Finding the thickness of a film with (10-10) faces that gives InSb (wurtzite) a target electron affinity

Question: at which thickness of a film with (10-10) faces does the electron affinity of InSb (wurtzite) come to 4.14 eV, within 0.02 eV? I answer it with LDA calculations in Quantum ESPRESSO 7.5. Runs are possible at 3.9, 7.9, 11.8 and 15.7 Å only.

At 3.9 Å the result is 3.92 eV. Since the first run sat at an extreme setting and gave too low a value, only one direction is left to search. The next run used 11.8 Å. It gave 4.18 eV. The target sits between the results at 3.9 Å and 11.8 Å. So I run 7.9 Å. Result: 4.13 eV. This is close enough to 4.14 eV. The search ends after three runs.